Among 13 films that contain calcium, the one with a work function of 2.58 eV, within 0.07 eV, is sought. The work function is calculated for one candidate at a time with PBE in VASP 6.6.1. Values of mean nearest-neighbour distance from earlier calculations are given below for all candidates.

<table>
<tr><th>candidate</th><th>crystal structure</th><th>film</th><th>mean nearest-neighbour distance (Å)</th></tr>
<tr><td>CaFe2AsP(101)</td><td>–</td><td>7 Å, As at the surface</td><td>2.357</td></tr>
<tr><td>Ca2LiMg(110)</td><td>Heusler</td><td>5.6 Å</td><td>3.263</td></tr>
<tr><td>Ca2Sn(001)</td><td>Pnma</td><td>14.4 Å</td><td>3.217</td></tr>
<tr><td>Ca2La(0001)</td><td>–</td><td>9 Å, Ca at the surface</td><td>3.770</td></tr>
<tr><td>CaMg3Cd2(110)</td><td>–</td><td>8 Å, Ca at the surface</td><td>2.967</td></tr>
<tr><td>CaAl2Si2(11-20)</td><td>P-3m1</td><td>6.2 Å</td><td>2.592</td></tr>
<tr><td>CaAl2InAs(11-20)</td><td>P3m1</td><td>8.8 Å</td><td>2.731</td></tr>
<tr><td>Sr3Ca(111)</td><td>–</td><td>14 Å, Ca at the surface</td><td>4.056</td></tr>
<tr><td>Ca2ZnSn(010)</td><td>Amm2</td><td>4.4 Å</td><td>2.862</td></tr>
<tr><td>Sr6CaLa(111)</td><td>–</td><td>14 Å, La at the surface</td><td>4.005</td></tr>
<tr><td>SrCa(110)</td><td>P4/mmm</td><td>17.3 Å</td><td>4.010</td></tr>
<tr><td>CaGa2Sb2(11-20)</td><td>R-3m</td><td>6.5 Å</td><td>2.703</td></tr>
<tr><td>Ca2Sc4Al3(11-20)</td><td>–</td><td>7 Å, Ca at the surface</td><td>2.902</td></tr>
</table>

Earlier results for films that contain calcium show that those with a larger mean nearest-neighbour distance mostly have a smaller work function. This was used to guide the choice of candidates.

1. The first candidate is CaFe2AsP(101), for which a work function of 4.59 eV is obtained.
2. As the value exceeds the target, a candidate with a larger mean nearest-neighbour distance is chosen, namely Sr3Ca(111) (4.056 Å), which yields 2.63 eV.

This is within the tolerance of the target, 2.58 eV, and this crystal is therefore identified as the one sought. The search ended after two runs.